## Screening of crystals with the antifluorite structure for a given elastic constant C12

Which of 11 crystals with the antifluorite structure reaches an elastic constant C12 of 20 GPa, within 3 GPa? We answer by computing candidates in turn with PBE in VASP 6.6.1.

For each candidate, the mean nearest-neighbour distance is known from previous calculations. These values are shown below.

```
candidate,mean nearest-neighbour distance (Å)
Hf2Co,2.672
In2Pt,2.805
Cu2Te,2.674
Ca2Si,3.105
Cu2S,2.417
In2Cd,3.034
K2Se,3.357
K2S,3.233
Mg2Pt,2.719
Cd2Pt,2.799
Li2Te,2.821
```

Previous results on crystals with the antifluorite structure indicate that the elastic constant C12 is mostly lower where the mean nearest-neighbour distance is larger. The search relies on this trend.

Our first candidate, Cu2S, yields 89 GPa.

The result is too high. We therefore pick a crystal with a larger mean nearest-neighbour distance: Ca2Si, at 3.105 Å. It gives 14 GPa.

We draw a straight line through the last two results. It places the target near a mean nearest-neighbour distance of 3.050 Å. The nearest remaining candidate, In2Cd at 3.034 Å, gives 29 GPa.

The search ends without a match. The results so far and the search rule place the wanted crystal at a mean nearest-neighbour distance between 3.034 Å and 3.105 Å. No untried candidate has a mean nearest-neighbour distance in that range. The closest result was that of Ca2Si, at 14 GPa.